The minimum direct gap of BaTe (rock salt) depends on the thickness of a film with (110) faces. Target: 1.376 eV, tolerance 0.050 eV. Each run is a PBEsol calculation in GPAW. The calculations cover 4.9, 9.8, 14.7 and 19.7 Å. No other settings are available.

Run 1 at 4.9 Å gives 2.378 eV. Too high on the first run, which used an end setting. The remaining settings all lie on one side. Next: 9.8 Å. Result: 1.713 eV. The change helped but fell short. A run further out, at 14.7 Å, gives 1.360 eV. This falls within the tolerance, and the search is done.

All runs are listed below in the order they were made.

```
thickness (Å)	minimum direct gap (eV)
4.9	2.378
9.8	1.713
14.7	1.360
```